Selecting among crystals that contain selenium by effective hole mass

The search asks which of 10 crystals that contain selenium has an effective hole mass of 0.752 mₑ, within 0.030 mₑ. The effective hole mass is calculated with rev-vdW-DF2 in CP2K 2026.2, one candidate at a time. Structural relaxation was done in a separate, earlier step with PBE+D3(BJ), and the values here were computed on the resulting structures.

The table below shows the minimum direct gap of every candidate, as known from earlier calculations.

```
candidate    structure  minimum direct gap (eV)
WSeS            P6_3mc                     1.73
In3Se2S             Cm                     0.33
Sn3Se5S           P3m1                     0.78
HfSn3SeS7         P3m1                     1.21
Hf4Se7S             Cm                     0.40
MoSe2              R3m                     1.55
WMoSe2S2         P-6m2                     0.67
W2MoSe3S3           Cm                     1.40
ScSb3Te3Se3        R3m                     0.34
WMoTeSe3        Pmn2_1                     0.91
```

The choice of candidates followed a trend seen in earlier results for crystals that contain selenium, where a larger minimum direct gap mostly comes with a larger effective hole mass. Calculating ScSb3Te3Se3 first yields an effective hole mass of 0.102 mₑ. Since the value lies below the target, the search moves to a larger minimum direct gap and takes W2MoSe3S3 (1.40 eV), which yields 0.745 mₑ. This crystal is therefore the one the search was looking for, found after two runs.